I am searching 12 crystals that contain tin for a mean nearest-neighbour distance of 1.6894 Å, within 0.0400 Å, calculating one candidate at a time with MACE-MPA-0+D3(BJ) in MACE.

For each candidate I already have the mean atomic mass:

| candidate | mean atomic mass (u) |
|---|---|
| Ce3SnO8 (C2/m) | 55.59 |
| SnC (P6_3mc) | 65.36 |
| CdSnO3 (R32) | 55.82 |
| ZnSnSe2 (R3m) | 85.51 |
| SnSiO4 (P6_3) | 35.13 |
| TiSn3Se5S3 (P3m1) | 74.59 |
| ZrSn3Se8 (P-3m1) | 89.93 |
| HfSn3S8 (P-3m1) | 65.92 |
| ZrSi2SnO8 (P3m1) | 32.84 |
| SiGe2Sn3N8 (Pm) | 45.82 |
| Sr2ZrSnO6 (Amm2) | 48.12 |
| SnSiO4 (F-43m) | 35.13 |

From what I have seen before for crystals that contain tin, the mean atomic mass and the mean nearest-neighbour distance tend to rise together. I pick candidates on that basis.

Candidate 1 is ZnSnSe2. Result: 2.5500 Å. Above target. Next candidate: SiGe2Sn3N8, mean atomic mass 45.82 u, which is lower. It gives 1.8645 Å. The result is above the target, so I picked SnSiO4 (P6_3), with a lower mean atomic mass of 35.13 u. Result: 1.6794 Å. That matches 1.6894 Å within tolerance, so I have my crystal.